Screening crystals of the Cu3Au type for a target transverse speed of sound

Using PBEsol in Quantum ESPRESSO, we look for a crystal with a transverse speed of sound of 3.290 km/s, within 0.070 km/s, among 12 crystals of the Cu3Au type. The candidates are calculated one by one.

The following table shows the mean nearest-neighbour distance for all candidates, known from earlier calculations.

```
candidate  mean nearest-neighbour distance (Å)
ScRh3                                    2.738
NiIr3                                    2.662
ScPt3                                    2.791
AuRh3                                    2.729
InAg3                                    2.927
Ag3As                                    2.887
LaTl3                                    3.385
VRh3                                     2.656
TiPt3                                    2.754
RhIr3                                    2.699
ScPd3                                    2.789
SrLa3                                    3.750
```

Earlier results tell us something useful here: among crystals of the Cu3Au type, the transverse speed of sound is mostly lower when the mean nearest-neighbour distance is larger. The choice of candidates follows this trend.

Starting with TiPt3, we get a transverse speed of sound of 2.666 km/s. The result is below the target. We therefore pick a crystal with a smaller mean nearest-neighbour distance, VRh3 (2.656 Å), and get 3.987 km/s. A straight line through the last two results puts the target at a mean nearest-neighbour distance of about 2.708 Å. Of the remaining candidates, RhIr3 (2.699 Å) comes nearest, and it gives 3.333 km/s. That meets the target of 3.290 km/s within the tolerance, so this is the crystal we wanted.